Which of 13 crystals that contain niobium has a density of states near the Fermi level of 0.86 states/eV per atom, to within 0.02 states/eV per atom? The density of states near the Fermi level is calculated for one candidate at a time, with r2SCAN in GPAW 26.7.0. Earlier calculations give the mean nearest-neighbour distance of each candidate, as listed in the table below.

| candidate | structure | mean nearest-neighbour distance (Å) |
|---|---|---|
| HfNbPb2O6 | Fm-3m | 2.194 |
| NbBrN | Pmn2_1 | 2.125 |
| HfTaNb2C4 | Cmmm | 2.241 |
| TaNb2B2 | P4/mbm | 2.234 |
| NbW2CN2 | Amm2 | 2.191 |
| Nb3Al2W3 | Pmm2 | 2.592 |
| NbWSi2 | R-3m | 2.518 |
| Nb2SiC | Pmmn | 2.244 |
| Nb6GaPb | Pm-3 | 2.629 |
| TaNbC2 | C2/m | 2.215 |
| NbAg | P4/nmm | 2.830 |
| HfTaNb2N4 | P3m1 | 2.228 |
| Zr2Ti2NbN5 | Immm | 2.185 |

Previous work on crystals that contain niobium shows that a larger mean nearest-neighbour distance mostly comes with a higher density of states near the Fermi level, which gives us a sensible order in which to try the candidates.

Our first candidate, HfTaNb2C4, gives 0.31 states/eV per atom. The value lies below the target, and the next choice is therefore Nb6GaPb, with a larger mean nearest-neighbour distance of 2.629 Å. Its result is 1.40 states/eV per atom. A straight line through the last two results puts the target at a mean nearest-neighbour distance of about 2.437 Å. Of the remaining candidates, NbWSi2 comes nearest (2.518 Å), and it gives 0.70 states/eV per atom. A linear estimate from the last two results suggests a mean nearest-neighbour distance of about 2.543 Å. Among those left, Nb3Al2W3 is nearest, with 2.592 Å. Its result is 0.85 states/eV per atom. This is the crystal we were looking for, so the search stops here.